### Screening crystals of space group P3m1 that contain iridium by density of states near the Fermi level

The target was a density of states near the Fermi level of 1.33 states/eV per atom, within 0.05 states/eV per atom, among 11 crystals of space group P3m1 that contain iridium. Calculations used PBEsol in GPAW, one candidate at a time. For all candidates, the mean atomic mass was known beforehand:

| candidate | mean atomic mass (u) |
|---|---|
| TiAgIrRu | 112.3 |
| TiAlIr | 89.0 |
| RhIr2Mo | 145.8 |
| NiIr | 125.5 |
| CoNi2Ir3Si3 | 93.0 |
| Ni2AgIr3 | 133.7 |
| NiPd2IrSi2 | 86.7 |
| FeNi2Ir3 | 125.0 |
| CoIr | 125.6 |
| Al3CuIr | 67.3 |
| CoNiIrSi6 | 53.2 |

The choice of candidates followed a trend seen in earlier results for crystals of space group P3m1 that contain iridium: where the mean atomic mass was higher, the density of states near the Fermi level was mostly higher as well. The search began with CoNiIrSi6, which gave 0.24 states/eV per atom. The result lay below the target. The next candidate, FeNi2Ir3, had a higher mean atomic mass (125.0 u) and gave 1.46 states/eV per atom. A straight line through the last two results put the target at a mean atomic mass of about 117.3 u. Of the remaining candidates, TiAgIrRu came nearest (112.3 u) and gave 1.31 states/eV per atom. The match was found here, after three runs.